Which of 15 crystals of space group P-3m1 had an effective hole mass of 1.693 mₑ, within 0.060 mₑ? To find out, we calculated the effective hole mass of one candidate at a time, using PBE+D3(BJ) in CP2K 2026.2. We began by looking up the minimum direct gap of each candidate, which earlier calculations had already provided. These values are collected here.

```
candidate  minimum direct gap (eV)
RbAgI2                         2.2
Bi2O3                          1.5
Cs5RbI6                        3.9
Ca2Sb2Te5                      0.4
Cs5RbF6                        5.7
Ca2PF                          0.4
CaMg2Bi2                       0.6
CdH2O2                         2.0
As2O3                          1.7
Sn5Se2S8                       1.2
CaH2O2                         4.2
Mg3As2                         0.9
Cs5RbBr6                       4.4
Ga2TeSe                        0.5
Ca6SeSO4                       1.9
```

We used a trend seen in earlier results for crystals of space group P-3m1: those with a larger minimum direct gap mostly had a larger effective hole mass. This guided which candidate we picked. As the first candidate we took Ga2TeSe. The result was 0.166 mₑ. The last value was too low, so we looked for a larger minimum direct gap. With 3.9 eV, Cs5RbI6 fit, and it gave 1.305 mₑ. A straight line through the last two results gave about 5.1 eV for the minimum direct gap we needed. The closest candidate still available was Cs5RbF6, at 5.7 eV, and it gave 3.241 mₑ. From a linear estimate through the last two points, the target lay near a minimum direct gap of 4.3 eV. The nearest candidate left was CaH2O2, with 4.2 eV. Its result was 1.258 mₑ. A straight line through the last two results put the target at a minimum direct gap of about 4.5 eV. Of the candidates left, Cs5RbBr6 came nearest (4.4 eV), and it gave 1.726 mₑ. This crystal met the target of 1.693 mₑ within the tolerance, so we stopped.